The goal is the biaxial strain in the (100) plane at which ZrNb2MoN4 (Cm) has a mean nearest-neighbour distance of 2.2321 Å, to within 0.0003 Å. Each run uses PBE in VASP. The available settings are 0, +1, +2 and +3 %. No others can be computed.

At 0 %, the result is 2.2190 Å.

So far the result is too low. We know that stretching a crystal usually moves its atoms apart. That points to +1 %, which gives 2.2267 Å.

A straight line through the last two runs reaches the target near +1.7 %. The nearest available setting is +2 %, which gives 2.2315 Å.

That is closer, yet still short of the target. So we continue to +3 % and get 2.2323 Å.

This is within the tolerance. The search ends.

Below is every run so far, listed in order of execution.

| strain (%) | mean nearest-neighbour distance (Å) |
|---|---|
| 0 | 2.2190 |
| 1 | 2.2267 |
| 2 | 2.2315 |
| 3 | 2.2323 |